The task is to find a biaxial strain in the (001) plane for Cd4Te2SeS (Pm). At that biaxial strain in the (001) plane, the strain normal to the plane should be -1.5 %, within 0.3 %. Calculations with PET-OMAD-S in UPET answer this. The settings at which a calculation may be performed are restricted to -2.4, -1.2, +1.2 and +2.4 %.

The search begins at +2.4 %. There the value is -2.6 %. So far the result was too low. It is known that a crystal that is stretched in a plane usually gets thinner across it. That pointed to +1.2 % as the next setting. The run gave -1.3 %. The target is met within the tolerance. That ends the search after two runs.